For TaAg2SbO6 (R-3), we search for the shear strain between [1-100] and [0001] that brings the band gap to 1.487 eV within 0.005 eV. Each run is a PBE calculation in VASP 6.6.1. Only the settings 0, +1.8, +3.6 and +5.4 % can be computed, and the search is restricted to these values.

The search begins at +1.8 %, with a result of 1.568 eV. Too high so far. We need a second point to see the trend, and a run at 0 % gives 1.578 eV. That took us further from the target, so the next run is at +5.4 % instead, giving 1.484 eV. This is within the tolerance, so the search ends here.